Finding the share of N replaced by B at which Ti5C2N3 (C2/m) reaches a set lattice parameter c

I want the share of N replaced by B that brings the lattice parameter c of Ti5C2N3 (C2/m) to 7.351 Å, within 0.002 Å, and I find it through PET-OMAD-S calculations in UPET 0.3.1. The available settings are 0, 4.76, 11.11 and 16.67 %. I cannot run the calculation at any other value.

The first run, at 0 %, gives 7.345 Å.

Because the first run, at the end of the range, gave a value that was too low, I could only move in one direction. I chose 4.76 % and obtained 7.356 Å. No setting meets the target. Settings 0 % and 4.76 % are neighbours, and 7.351 Å falls between their results, yet both miss by more than the tolerance. I report 4.76 % as the closest, at 7.356 Å, and note that linear interpolation puts the target near 2.6 %.